For V2O5 (P2_1/m), we vary the biaxial strain in the (001) plane and calculate the band gap with HSE06+D3(BJ) in the unnamed plane-wave code until it meets 2.961 eV, within 0.004 eV. The search is limited to the settings -2.4, -1.2, 0, +1.2 and +2.4 %.

The first run, at +1.2 %, gives 2.970 eV. The value lies above the target. A single run gives no direction, so we try -1.2 % next and obtain 3.118 eV.

We turn back and run at +2.4 %, on the other side, which gives 2.959 eV. The result matches the target of 2.961 eV within the tolerance, and the search stops after three runs. Between the runs, exactly 2.961 eV corresponds to about +2.18 % by interpolation.